### Search for the biaxial strain in the (001) plane that gives MnNi5Pt6 (P4/mmm) the wanted mean nearest-neighbour distance

At which biaxial strain in the (001) plane does the mean nearest-neighbour distance of MnNi5Pt6 (P4/mmm) reach 2.6503 Å, within 0.0004 Å? This was determined with PBE calculations in VASP. Runs are restricted to -1, 0, +1 and +2 %.

A value of 2.6447 Å is obtained in the first run, at +2 %. The first run was made at one end of the available range, and its result was too low. Only settings on one side of it therefore remain, and the next run uses +1 %, which gives 2.6476 Å. A straight line through the last two runs reaches the target at about +0.1 %. The nearest available setting is 0 %, which gives 2.6501 Å. That is close enough to 2.6503 Å, and the search concludes after three runs.